Finding the shear strain between [0001] and [11-20] that gives SiGe3 (P3m1) a wanted mean nearest-neighbour distance

Question: at what shear strain between [0001] and [11-20] is the mean nearest-neighbour distance of SiGe3 (P3m1) equal to 2.4081 Å, within 0.0005 Å? Method: PBEsol calculations with VASP. Only the settings 0, +2.25, +4.5 and +6.75 % are available for runs.

At 0 %, the first result is 2.4157 Å. The first result, taken at an end of the range, was too high. That leaves settings on one side only, so we go on with +4.5 %, which yields 2.4084 Å. That is close enough to 2.4081 Å, so we stop.